### Searching crystals that contain oxygen for a crystal of given Young's modulus

Which of 10 crystals that contain oxygen has a Young's modulus of 156.6 GPa, within 10.0 GPa? The Young's modulus is computed one candidate at a time with r2SCAN in the unnamed code. Here are the candidates with their volume per atom, taken from earlier calculations:

| candidate | structure | volume per atom (Å³) |
|---|---|---|
| BaSrTi2O6 | Fm-3m | 12.349 |
| YCd4BiO4 | P4/mmm | 18.340 |
| ReO3 | ReO3 type | 13.147 |
| ZrSi3O8 | P2/m | 8.979 |
| BeSeO4 | I-4 | 12.863 |
| Ba2MgTeO6 | Fm-3m | 13.473 |
| Sc2InCuO4 | P-6m2 | 13.502 |
| CdTiO3 | R3c | 11.308 |
| Mg2ZnCdO4 | Amm2 | 13.435 |
| LiTaO3 | R3c | 10.511 |

Earlier results for crystals that contain oxygen show that a larger volume per atom mostly goes with a lower Young's modulus, which guides the choice here.

The first candidate is ZrSi3O8, with a Young's modulus of 424.1 GPa. Too high. A larger volume per atom should help, so Sc2InCuO4 (13.502 Å³) comes next and yields 153.8 GPa. It matches 156.6 GPa, which ends the search after two runs.